Which of 11 crystals of three elements has a longitudinal speed of sound of 5.2 km/s, within a tolerance of 0.2 km/s? To answer this, the longitudinal speed of sound of individual candidates is calculated in turn with HSEsol in the unnamed plane-wave code.

The following table lists the volume per atom of the candidates, taken from earlier calculations.

```
candidate     structure  volume per atom (Å³)
HfZn3Ga3           R-3m                  17.6
NiPd2Sn          P4/mmm                  14.4
Cd3PbSe4          Pm-3m                  23.7
InNiSn     half-Heusler                  18.8
InAuSn     half-Heusler                  23.6
CdPb3Se4          Pm-3m                  26.9
CuPd2Sn          P4/mmm                  14.9
YInO3               R3c                  13.2
MgScCu2         Heusler                  15.9
ZrTaC2            P-3m1                  11.7
CrMoP2            P-3m1                  12.7
```

For crystals of three elements, previous results suggest that the volume per atom and the longitudinal speed of sound tend to move in opposite directions: those with a larger volume per atom mostly have a lower longitudinal speed of sound. This serves as a guide in the present search. For HfZn3Ga3, the first crystal considered, the longitudinal speed of sound comes out as 4.5 km/s. This value is too low, so a crystal with a smaller volume per atom is considered next: CuPd2Sn, whose volume per atom is 14.9 Å³. It gives 4.7 km/s. Since the result falls short of the target, the next candidate is chosen with a smaller volume per atom. This is YInO3, with a volume per atom of 13.2 Å³, and its calculation yields 6.3 km/s. Linear estimation from the two latest results indicates a volume per atom of about 14.4 Å³. Of those remaining, NiPd2Sn (14.4 Å³) is the nearest, and it gives 5.1 km/s. As this value is within the tolerance of the target, the search is concluded, and this crystal is the one sought.